This entry records a search over thickness of a film with (100) faces for RuSe2 (Pnnm). The target is a surface energy of 1.455 J/m², within 0.001 J/m², and each run is a PBE calculation in Quantum ESPRESSO 7.5. The available runs cover 4.9, 7.4, 9.8 and 12.3 Å and nothing in between.

I start at 4.9 Å and get 1.554 J/m².

My first run used a setting at one end of the available range, and the value came out too high. That left only the settings on one side. I ran 9.8 Å next, and it gave 1.458 J/m².

That moved toward the target without reaching it. Next is 12.3 Å, further on, which gives 1.455 J/m².

That is close enough, so no further runs were needed.

Below is the full set of runs mentioned above, from first to last.

```
thickness (Å)  surface energy (J/m²)
4.9                            1.554
9.8                            1.458
12.3                           1.455
```